The aim is to establish, by Tersoff calculations in LAMMPS, the biaxial strain in the (001) plane at which the density of SiGe (Iba2) equals 4.203 g/cm³ to within 0.008 g/cm³. Only the settings 0, +1.2, +2.4 and +3.6 % are available for calculation.

The initial run was made at 0 % and gave 4.266 g/cm³. The value so far is too high. Since stretching a crystal usually lowers its density, the next setting is +2.4 %, on the side this indicates. It gives 4.154 g/cm³. Drawing a straight line through the two most recent results puts the target near +1.3 %. At +1.2 %, the closest available setting, the result is 4.209 g/cm³. That is close enough to the target, and the search stops at this point.